Search among crystals that contain zirconium for a target band gap

The question is which of 11 crystals that contain zirconium has a band gap equal to 4.27 eV to within 0.10 eV. Candidates are calculated one after another with PBEsol, using VASP. The following table gives the mean atomic mass of every candidate, which is available in advance.

```
candidate,structure,mean atomic mass (u)
KCaZrBiO6,F-43m,47.5
ZrHf3Si8,Cm,70.9
YZrCu2Ru2,P3m1,84.9
LiZr2SbO6,C2/m,40.7
Zr4Hf2CN5,C2/m,67.0
ZrMnIrGe,F-43m,102.8
ZrNbC2,P4/nmm,52.0
ZrTa,P-3m1,136.1
Ca2ZrSnO6,I4/m,38.6
LiZr2BiS6,Pmm2,59.1
Zr3Si6Ge3N16,P1,31.6
```

Among crystals that contain zirconium, a higher mean atomic mass has mostly gone with a smaller band gap in earlier results. The next candidate is chosen on this basis.

The first candidate is Zr4Hf2CN5. Its band gap is 0.00 eV. Since the value falls short of the target, the search moves to a lower mean atomic mass. Ca2ZrSnO6, at 38.6 u, gives 4.20 eV. The value lies within the tolerance around the target of 4.27 eV, so this crystal is the one sought.